For GaInO3 (C2/m), the density depends on the biaxial strain in the (010) plane. Runs with PET-OMat-S in UPET 0.3.1 are used to find where it equals 5.77 g/cm³, within 0.02 g/cm³. Calculations can be run only at the settings 0, +1.5, +3 and +4.5 %.

The search starts at 0 %, where the value is 6.00 g/cm³.

The current value is too high. Since stretching a crystal usually lowers its density, the setting should move accordingly. The next run uses +1.5 %. Its value is 5.88 g/cm³.

A straight line through the last two runs reaches the target at about +2.9 %. The nearest available setting is +3 %, and it gives 5.76 g/cm³.

This value is close enough to the target of 5.77 g/cm³. No further run is needed.